# Searching crystals of two elements for a crystal with a wanted band gap

Using ABINIT with G0W0@PBE, we calculate the band gap of 11 crystals of two elements, one at a time, until one reaches 3.56 eV within 0.20 eV. The crystal structures were relaxed beforehand with r2SCAN+D3(BJ).

The candidates and their known mean atomic mass are as follows.

| candidate | structure | mean atomic mass (u) |
|---|---|---|
| HBr | Cmc2_1 | 40.46 |
| HgBr2 | Cmc2_1 | 120.13 |
| InSe | C2/m | 96.90 |
| HgBr2 | P4_2/nmc | 120.13 |
| BaS2 | Cmmm | 67.15 |
| ZrSe2 | CdI2 type | 83.06 |
| SnSe2 | P6_3mc | 92.22 |
| HgS | P3_221 | 116.33 |
| BeCl2 | CdI2 type | 26.64 |
| HgTe | P3_221 | 164.09 |
| Li2S | rutile | 15.31 |

We are guided by a trend from earlier results for crystals of two elements: a higher mean atomic mass mostly comes with a smaller band gap.

Our first calculation, for Li2S, yields 4.28 eV. The value is above the target. The next candidate should have a higher mean atomic mass. BeCl2 has 26.64 u, and it gives 8.20 eV. For BeCl2, the value went the wrong way despite its mean atomic mass, which shows that other factors matter too. The search goes on. To bring the value down, the search moves to a higher mean atomic mass and takes HgBr2 (Cmc2_1) (120.13 u), which gives 3.65 eV. This crystal fits the search, and no further candidates need to be checked.